At which share of Cl replaced by Br does the density of CuCl (wurtzite) reach 3.90 g/cm³, within 0.05 g/cm³? Calculations with GFN1-xTB in tblite answer this. The available settings are 0, 16.7, 50, 83.3 and 100 %, and no other values can be run.

The first run, at 100 %, gives 4.85 g/cm³. Next comes 83.3 %, which gives 4.73 g/cm³. It is chosen because the first run, made at the extreme setting, gave a value that was too high, so only settings on the opposite side are left to try. The last step went the right way but not far enough, so the next run is at 50 %, further on. It gives 4.45 g/cm³.

The result improved without reaching the target. Continuing in the same direction to 16.7 % yields 4.12 g/cm³. Since the last step helped but fell short, the next run goes further, to 0 %, and gives 3.93 g/cm³. The search is therefore complete after five runs, with the result within the tolerance.